Target: a formation energy of -1.827 eV/atom, within 0.100 eV/atom, for one of 12 crystals of four elements. Calculations are done one at a time with LDA in VASP.

Listed below is the mean atomic mass of every candidate, known in advance.

| candidate | structure | mean atomic mass (u) |
|---|---|---|
| HfTiOs2As2 | Amm2 | 126.1 |
| HfSi4GeN8 | Pm | 34.0 |
| MnFe2Ni8Pd | Pmmm | 61.9 |
| KLaHf2O6 | Pmm2 | 63.1 |
| Zn3BeCd4O8 | Pm | 48.9 |
| Ta3Nb2WC6 | P-62m | 82.0 |
| Sr3ZrTi2O9 | Cmmm | 39.6 |
| ZnSn2SeS2 | Cm | 74.3 |
| VCd2AsO7 | C2/m | 42.1 |
| YAuS2O8 | Amm2 | 39.8 |
| SrCaPb2O6 | Imm2 | 63.8 |
| AlCuPbAs2 | Pmmm | 89.5 |

Earlier results for crystals of four elements show that those with a higher mean atomic mass mostly have a higher formation energy. This guides the choice.

Run 1 is Sr3ZrTi2O9. Result: -3.604 eV/atom. The result is below target. Next comes ZnSn2SeS2, whose mean atomic mass is higher at 74.3 u, and it gives -0.543 eV/atom. Linear estimate: target at a mean atomic mass near 59.7 u. Of the remaining candidates, MnFe2Ni8Pd at 61.9 u comes closest. Result: -0.028 eV/atom. For MnFe2Ni8Pd the value went the wrong way. The mean atomic mass alone does not decide the outcome. To bring the value down, YAuS2O8 is chosen (mean atomic mass 39.8 u, lower). Result: -1.922 eV/atom. Match found. The search ends with this crystal.